Search over the pressure for W5Mo3 (P2), target lattice parameter b 8.7455 Å, tolerance 0.0100 Å. Method PET-MAD-S 1.6, program UPET. Only the following settings are open for runs: 0, 4, 8, 12 and 16 GPa.

First run at 8 GPa: 8.8454 Å. Current value: too high. Since pressure usually shortens the lattice parameters, the next setting is 12 GPa. Result: 8.7954 Å. A straight line through the last two runs reaches the target at about 16.0 GPa. Nearest available setting 16 GPa: 8.7486 Å. That meets the target 8.7455 Å within tolerance. Search stopped after three runs.

Runs, in chronological order:

```
pressure (GPa)   b (Å)
8               8.8454
12              8.7954
16              8.7486
```